The aim here is to find the share of Pb replaced by Zn for which PbS (rock salt) has a mean nearest-neighbour distance of 2.5404 Å, to within 0.0200 Å. Calculations were carried out with VASP at the r2SCAN level. Runs are available at 0, 25, 50, 75 and 100 % and at no other settings.

A calculation at 25 % gives a value of 2.9006 Å. The value exceeds the target. To establish the direction of change, we ran a second calculation at 50 %, which yields 2.7857 Å.

The last step went in the right direction but not far enough, so the next run was made further on, at 100 %. It gives 2.5311 Å. This meets the target within the tolerance, and the search is therefore complete.